Screening crystals of space group I4/mmm for a target formation energy

Goal: among 12 crystals of space group I4/mmm, find one with a formation energy of -0.891 eV/atom within 0.100 eV/atom. The formation energy is computed with PBEsol in SIESTA 5.4.2 for one candidate after another.

The candidates and their mean nearest-neighbour distances, taken from earlier calculations, are listed below.

```
candidate,mean nearest-neighbour distance (Å)
Sr3Cr2Br2O5,2.2869
ScNi2Si2,2.3843
V2O5,1.7739
Ba2SnO4,2.2333
Ba2SiO4,2.0801
Al3W,2.7001
TaW2,2.7473
Au3Pt,2.8226
TaMo2,2.7340
CsTi2P2,2.7083
Li2AgF3,2.0232
Ba3Bi2O6,2.3286
```

Earlier results for crystals of space group I4/mmm show that those with a larger mean nearest-neighbour distance mostly have a higher formation energy. I used this to guide the choice.

1. The first candidate is TaMo2, with a formation energy of -0.171 eV/atom.
2. That is too high, so the next candidate should have a smaller mean nearest-neighbour distance. I chose ScNi2Si2, whose mean nearest-neighbour distance is 2.3843 Å. It gives -0.863 eV/atom.

That matches the target of -0.891 eV/atom, and the search ends after two runs.